The question is at which pressure the lattice parameter c of Ni2PdRuSi2Ge2 (Pm) reaches 11.26 Å, within 0.01 Å. I approached it with PBE calculations in the unnamed plane-wave code. It should be said that the calculations are restricted to 0, 5, 10 and 20 GPa.

At 0 GPa, the calculation gives 11.33 Å. At this point the result is too high. It is known that pressure usually shortens the lattice parameters, so the search moves to 5 GPa. This gives 11.26 Å. This lies within the tolerance, so the search ends here.